## Finding the biaxial strain in the (0001) plane that gives In3Te2S (P-3m1) a chosen density

The target is a density of 6.298 g/cm³ for In3Te2S (P-3m1), with a tolerance of 0.007 g/cm³. Runs with r2SCAN in VASP are made at different values of the biaxial strain in the (0001) plane until it is met. The accessible settings are limited to -1.5, -0.75, 0, +0.75 and +1.5 %.

The search begins at 0 %, which yields 6.331 g/cm³.
So far the value is too high. The relevant fact is that stretching a crystal usually lowers its density. Accordingly, +0.75 % is tried next. Its result is 6.296 g/cm³.
This meets the target of 6.298 g/cm³ within the tolerance. Two runs were needed in total.